This entry tracks a search over strain along [001] under uniaxial stress for ZrHfSi2 (P2_1/c). The target is a transverse strain of 0.4 % within 0.1 %, and each run uses PBEsol in the unnamed plane-wave code. Of all possible settings, only -3, -1.5, +1.5 and +3 % can be used in a run.

At -3 %, the first calculation returns 0.9 %.
Current result is too high, and a crystal that is stretched in one direction usually shrinks across it. That points to -1.5 %, which comes out at 0.4 %.
That is within tolerance, so the search stops here.